Calculations with PET-MAD-S 1.6 in UPET 0.3.1 are used to find out at which pressure the lattice parameter c of TaAl3 (I4/mmm) equals 8.359 Å, to within 0.009 Å. Runs are available only at the following settings: 0, 3, 6 and 9 GPa.

A first run is made at 0 GPa. It gives 8.476 Å.
So far the value is too high. It is known that pressure usually shortens the lattice parameters, and this points to 6 GPa as the next setting. The run there returns 8.354 Å.
That is close enough to the target of 8.359 Å, and the search stops after two runs.